Effective hole mass of MnWO4 (P2/c) as a function of biaxial strain in the (100) plane

Calculations with PBEsol in VASP are used to find the biaxial strain in the (100) plane that brings the effective hole mass of MnWO4 (P2/c) to 0.96 mₑ within 0.01 mₑ. Only the following settings can be evaluated: 0, +1.5, +3 and +4.5 %.

The starting point is 0 %. The result there is 0.91 mₑ. The first run, at the extreme setting, fell short of the target. The search is thus confined to one side, and the next run, at +1.5 %, gives 0.97 mₑ. This satisfies the tolerance, and the search is concluded. By interpolation between the runs, a value of exactly 0.96 mₑ corresponds to about +1.25 %.